**The biaxial strain in the (0001) plane required for a given mean nearest-neighbour distance of LiNiO2 (R-3m)**

The question considered here is at which biaxial strain in the (0001) plane the mean nearest-neighbour distance of LiNiO2 (R-3m) reaches 2.0263 Å, to within 0.0010 Å. It is answered by calculations with PET-OMat-S in UPET. Calculations can be performed only at the following settings: -1.5, -0.75, 0, +0.75 and +1.5 %.

A first calculation at +1.5 % yields 2.0408 Å. At this stage the result is too high. It is known that stretching a crystal usually moves its atoms apart, and the search therefore moves to 0 %, where the value is 2.0260 Å. The result is thus close enough to the target, and the search is complete after two runs.